# Thickness of a film with (100) faces required for a given work function of VO2 (rutile)

The aim is to find the thickness of a film with (100) faces at which the work function of VO2 (rutile) reaches 5.466 eV, within 0.020 eV. This is determined with PBEsol calculations in GPAW. Runs are available at 4.5, 6.8, 9.1 and 11.3 Å and at no intermediate or further settings.

The run at 11.3 Å is the first and gives 5.781 eV.

With the first run at the edge of the range giving too high a value, the search could only move in one direction. 6.8 Å was therefore used next and gave 5.731 eV.

Continuing in the same direction to 4.5 Å gives 5.454 eV, as the previous step was too short.

This meets the target within the tolerance. The search stops here, with three runs made in total.